# In-plane stress of GaAlN2 (P4/mmm) as a function of biaxial strain in the (001) plane

For GaAlN2 (P4/mmm), we look for the biaxial strain in the (001) plane that brings the in-plane stress to 3.278 GPa, to within 0.700 GPa, using PBEsol calculations in VASP. Runs can be done only at -1.6, -0.8, +0.8 and +1.6 %, and at no other settings.

Run one is at +1.6 % and comes out at 6.022 GPa. The current value is too high. It is known that more stretching needs more tensile stress, so -0.8 % is the sensible next setting. It gives -3.524 GPa.

A straight line through the last two runs reaches the target at about +0.91 %. The nearest available setting is +0.8 %, which gives 3.166 GPa. Close enough to 3.278 GPa, so no further runs are needed.